Among 9 crystals that contain zinc, we searched for one with a minimum direct gap of 1.08 eV, within 0.10 eV, calculating the minimum direct gap with WC in SIESTA for one candidate at a time. Structural relaxation had been performed beforehand with PBEsol. The table below gives the known mean atomic mass of each candidate.

| candidate | mean atomic mass (u) |
|---|---|
| MgZn2O3 (Cmc2_1) | 33.84 |
| ZnSiO3 (C2/m) | 28.29 |
| ZnO (P4_2/mnm) | 40.69 |
| ZnCdB4H16 (Cmm2) | 10.78 |
| Zn2Sn5O7 (C2/m) | 59.74 |
| ZrZnCu2S4 (I-42m) | 51.49 |
| Mg3Zn2O5 (I4/mmm) | 28.37 |
| Mg5Zn2O7 (C2/m) | 26.02 |
| MgZn4O5 (I-4m2) | 36.58 |

Previous results on crystals that contain zinc showed the mean atomic mass and the minimum direct gap mostly moving in opposite directions, those with a higher mean atomic mass having a smaller minimum direct gap. This guided the search.

First, 1.72 eV was obtained for MgZn2O3. As the result was too high, ZnO followed, with a higher mean atomic mass of 40.69 u. It gave 0.93 eV. A linear estimate from the last two results indicated a mean atomic mass of about 39.39 u. The nearest remaining candidate, MgZn4O5 (36.58 u), yielded 1.16 eV. The result met the target of 1.08 eV within the tolerance, and this crystal was taken as the one sought.